## Matching a wanted volume per atom within crystals of space group P4/mmm

Which of these 12 crystals of space group P4/mmm has a volume per atom of 10.38 Å³, within 0.90 Å³? We calculate the volume per atom one candidate at a time with PBE in the unnamed code. Listed below is the known mean atomic mass for each of the candidates.

\begin{tabular}{lr}
\hline
candidate & mean atomic mass (u) \\
\hline
TiC & 30 \\
Al3Co2Ni & 43 \\
In2Te2S & 103 \\
Ta3PbO & 153 \\
In2SnTe2 & 121 \\
PdIr3B & 139 \\
ZrSi7 & 36 \\
CdGeS2 & 62 \\
NiGe & 66 \\
ScHBr2 & 51 \\
Nb3C5 & 42 \\
Hf5Te & 170 \\
\hline
\end{tabular}

We can use what is known for crystals of space group P4/mmm. In earlier results, those with a higher mean atomic mass mostly had a larger volume per atom, so that is how we pick.

1. For ZrSi7, the first candidate, the volume per atom is 15.25 Å³.
2. Above the target, so a lower mean atomic mass is next: TiC with 30 u. Result: 9.92 Å³.

That matches the target 10.38 Å³ within the tolerance, so this is the crystal we wanted.